At which biaxial strain in the (001) plane does Si6GeC (Pm) reach a density of states near the Fermi level of 0.17 states/eV per atom, within 0.01 states/eV per atom? This is answered with PBE calculations in GPAW 26.7.0. Only the settings -4.5, -3, -1.5 and 0 % are available for calculation.

At 0 %, the first run yields 0.08 states/eV per atom. At the starting setting, which lies at one end of the range, the value came out too low. All remaining candidates lie on one side of this setting. Of these, −1.5 % was run next. Its result is 0.11 states/eV per atom.

From a straight line through the last two results, the target lies at about −4.5 %. The next run is at −4.5 % and gives 0.17 states/eV per atom. The deviation from 0.17 states/eV per atom is within the tolerance. In total, the search took three runs.